The search covers 16 crystals that contain scandium. Effective electron mass is calculated successively with PBE in VASP until a value within 0.030 mₑ of 0.721 mₑ is found. Input structures: relaxed with PBEsol.

Table: band gap per candidate, from earlier calculations.

\begin{tabular}{lrr}
\hline
candidate & structure & band gap (eV) \\
\hline
BaSrScTaO6 & P4/nmm & 3.176 \\
ScGaInN3 & P3m1 & 1.626 \\
ScBN2 & R3m & 2.538 \\
Sc3AlBN5 & Cm & 0.765 \\
Sc2AlN3 & P-3m1 & 0.361 \\
YSc2AlN4 & P1 & 0.405 \\
ScInN2 & R-3m & 1.891 \\
ScGa2InO6 & R3 & 2.932 \\
Sc3GaN4 & C2/m & 0.561 \\
Mg2ScNbO6 & Pmm2 & 2.601 \\
ScInN2 & I4\_1/amd & 1.563 \\
Y4Sc2GaInN8 & Cm & 0.789 \\
YSc2In2N5 & R3m & 0.739 \\
ScTaO4 & C2/m & 3.623 \\
ScAl2InN4 & P3m1 & 1.600 \\
ScAlBi2O6 & P4/mmm & 0.923 \\
\hline
\end{tabular}

For crystals that contain scandium, earlier results indicate that the effective electron mass is mostly larger where the band gap is larger. Candidates are selected accordingly.

Sc2AlN3 is calculated first. Result: 0.301 mₑ. The result falls short of the target. The next choice, ScInN2 (R-3m), has a larger band gap of 1.891 eV and gives 0.713 mₑ. The crystal sought has been found, after two runs.